The Fermi velocity of HfTiGe2 (Cmmm) depends on the biaxial strain in the (100) plane. The aim is a value of 4.017 ×10⁵ m/s, within 0.007 ×10⁵ m/s. The runs use PBEsol in VASP. Calculations are available only at 0, +0.75, +1.5 and +2.25 %.

The search starts at 0 %. The result is 3.912 ×10⁵ m/s.

The first run used an extreme setting. Its value was too low. Only settings on one side remain. The next run uses +0.75 %. It gives 3.962 ×10⁵ m/s.

A linear estimate from the last two runs puts the target near +1.57 %. The closest setting that can be used is +1.5 %. The run there gives 4.018 ×10⁵ m/s.

This value is close enough to the target. The search is complete.